The 10 crystals of space group R-3 considered here are calculated one at a time with r2SCAN in the unnamed plane-wave code, until one gives a band gap of 1.3 eV within 0.2 eV. The table below lists the volume per atom for each candidate, taken from earlier calculations.

| candidate | volume per atom (Å³) |
|---|---|
| AgBiO3 | 14.7 |
| Ta6Nb | 18.1 |
| AlCuC2O6 | 9.1 |
| NbGaCl6 | 27.5 |
| Y3Pd4 | 20.6 |
| HfNiO3 | 11.2 |
| MgHfSe3 | 24.0 |
| ZnGeSe3 | 23.4 |
| SrTiO3 | 13.2 |
| Lu3GaO6 | 12.8 |

Within crystals of space group R-3, earlier work shows that a smaller band gap is mostly found together with a larger volume per atom, and candidates are chosen accordingly.

The search begins with Lu3GaO6, which gives 4.4 eV. With the result above the target, MgHfSe3 follows, having a volume per atom of 24.0 Å³, which is larger. Its result is 1.6 eV. The value lies above the target, so NbGaCl6, whose volume per atom of 27.5 Å³ is larger, is calculated next, giving 1.4 eV. That result is within the tolerance, and this crystal is therefore the one sought.